## Selecting from aluminium vacancies on the basis of defect formation energy

One at a time, 12 aluminium vacancies are calculated with r2SCAN in VASP until one shows a defect formation energy of 4.00 eV, within 0.20 eV. Values of the outward shift of the neighbours for all candidates are available from earlier calculations and appear below.

| candidate | crystal structure | defect | mean outward shift of neighbours (Å) |
|---|---|---|---|
| Al3SbAsP | P3m1 | Al vacancy (next to 3 P and 1 Sb), cell of 23 atoms | 0.01 |
| Al4CuRu | P4/mmm | Al vacancy, cell of 23 atoms | -0.07 |
| Al4PN3 | P3m1 | Al vacancy (site 3 of 4), cell of 31 atoms | 0.17 |
| SrAlGeH | P3m1 | Al vacancy, cell of 35 atoms | 1.01 |
| V2AlC | P6_3/mmc | Al vacancy, cell of 31 atoms | -0.01 |
| AlGaAg2Te4 | I-4 | Al vacancy, cell of 31 atoms | -0.16 |
| Al2InN3 | Cmc2_1 | Al vacancy (site 1 of 2), cell of 23 atoms | 0.24 |
| Nb12Al3In | Pmmm | Al vacancy (site 2 of 2), cell of 31 atoms | 0.01 |
| ZrAl2 | P6_3/mmc | Al vacancy (site 2 of 2), cell of 35 atoms | -0.16 |
| Al4GaSb2As3 | Imm2 | Al vacancy (next to 2 As and 2 Sb), cell of 29 atoms | -0.25 |
| LiAl2Rh | Heusler | Al vacancy, cell of 31 atoms | -0.09 |
| TiAl2 | I4_1/amd | Al vacancy (next to 8 Al and 4 Ti), cell of 23 atoms | 0.00 |

For aluminium vacancies, earlier results indicate that the defect formation energy is mostly higher where the outward shift of the neighbours is larger. The search uses this as a guide.

Calculated first, the Al vacancy in Al4PN3 gives 5.45 eV. Next, because the value is too high, comes the Al vacancy in LiAl2Rh, whose outward shift of the neighbours of -0.09 Å is smaller. Its result is 2.15 eV. Since the result is too low, the next candidate has a larger outward shift of the neighbours. This is the Al vacancy in Al3SbAsP, at 0.01 Å, and it gives 3.88 eV. The crystal thus meets the target within the tolerance, and the search ended.